## Finding the strain along [001] under uniaxial stress at which Fe (bcc) reaches a target volume per atom

To find the strain along [001] under uniaxial stress that gives Fe (bcc) a volume per atom of 10.964 Å³ (within 0.008 Å³), I ran a series of PBEsol calculations in GPAW. Runs can be set up at -3.6, -2.4, -1.2 and 0 %, but not at any setting other than these.

The first run, at 0 %, gives 10.990 Å³.

So far the result is too high, and because stretching a crystal usually gives it more volume, the search moves to -2.4 %. That run gives 10.906 Å³.

A straight line through the last two runs reaches the target at about -0.7 %. The nearest available setting is -1.2 %, which gives 10.948 Å³.

The neighbouring settings -1.2 % and 0 % give results on either side of 10.964 Å³, but both miss the tolerance, and there is nothing in between to try. The better of the two is -1.2 %, with 10.948 Å³. Linear interpolation between them suggests the target would be reached at about -0.7 %.

Below is a summary of the runs discussed so far, listed in the order they were done.

```
strain (%)  volume per atom (Å³)
0                         10.990
-2.4                      10.906
-1.2                      10.948
```